## Search over share of As replaced by Bi for a chosen shear modulus of InAs (zinc blende)

At which share of As replaced by Bi does the shear modulus of InAs (zinc blende) come to 16.86 GPa, within 0.60 GPa? This was answered with r2SCAN calculations in the unnamed code. Runs were possible only at 0, 25, 50, 75 and 100 %.

At 25 %, the first run gave 24.29 GPa. The value was above the target. With a single run the direction was unknown, so a second run followed at 50 %, giving 20.84 GPa. The last two results, joined by a straight line, pointed to about 79 %. The nearest setting was 75 %, which gave 18.06 GPa. The value approached the target without reaching it, so 100 % was tried next. It returned 16.51 GPa. This was close enough to 16.86 GPa to end the search. In total it took four runs.